**Searching crystals that contain nickel for a target mean nearest-neighbour distance**

Which of the 12 crystals that contain nickel reaches a mean nearest-neighbour distance of 2.285 Å, within 0.010 Å, follows from calculations with r2SCAN in VASP, run for one candidate at a time.

Each candidate comes with a known mean atomic mass, given below.

```
candidate	structure	mean atomic mass (u)
Hf2NiPtGe2	P-4m2	126.00
NiIr	P4/mmm	125.46
NiAgIr2	P4mm	137.75
Ni3Pb2Se2	R-3m	106.92
CoNiSiGe	Pmn2_1	54.59
Ni2SiGe	P2_1/c	54.53
InNi2Ag	Heusler	85.02
NiBiO3	R3m	63.13
Ni6IrRuSi6Ge2	R3	59.95
Al4CoNi	I422	37.59
NiPdSiGe	Pm	66.46
NiPtGe2	Pm	99.76
```

For crystals that contain nickel, earlier results link a higher mean atomic mass to a larger mean nearest-neighbour distance in most cases. The choice of the next candidate follows this trend. The first candidate is NiPdSiGe. Its mean nearest-neighbour distance is 2.364 Å. That is too high, so the next candidate has a lower mean atomic mass: Ni2SiGe, with a mean atomic mass of 54.53 u. It gives 2.293 Å. This matches the target of 2.285 Å, and the search ends after two runs.